# Screening crystals of four elements by Young's modulus

We are looking among 8 crystals of four elements for one with a Young's modulus of 33.70 GPa, give or take 5.00 GPa. Candidates are calculated one by one with MACE-MPA-0 in MACE. The volume per atom for each candidate is already known from earlier calculations:

| candidate | structure | volume per atom (Å³) |
|---|---|---|
| Ti4Pt4SiGe3 | P-43m | 17.8 |
| MnNi9PtRu | P4mm | 11.8 |
| Li2Al2SeS3 | C2 | 21.0 |
| ScTlTeSe | R3m | 29.4 |
| Ba2ZrRuO6 | C2/m | 14.7 |
| Cs2LiInI6 | P4/mmm | 45.7 |
| BaNb2PbO6 | P4/mmm | 14.2 |
| NiAu2PtSi4 | Pm | 16.6 |

The choice is guided by earlier results for crystals of four elements, where a larger volume per atom usually came with a lower Young's modulus. For the first candidate, Ba2ZrRuO6, the Young's modulus is 154.38 GPa. The result is above target, so a larger volume per atom is called for. ScTlTeSe has 29.4 Å³ and comes out at 50.67 GPa. Since the value is too high, we try Cs2LiInI6, which has a larger volume per atom of 45.7 Å³. Result: 13.45 GPa. No hit this time. With a target of 33.70 GPa and the rule we searched by, the volume per atom we need lies between 29.4 Å³ and 45.7 Å³, and none of the untried candidates falls inside it. This is after three runs. The closest value on record is ScTlTeSe's, 50.67 GPa.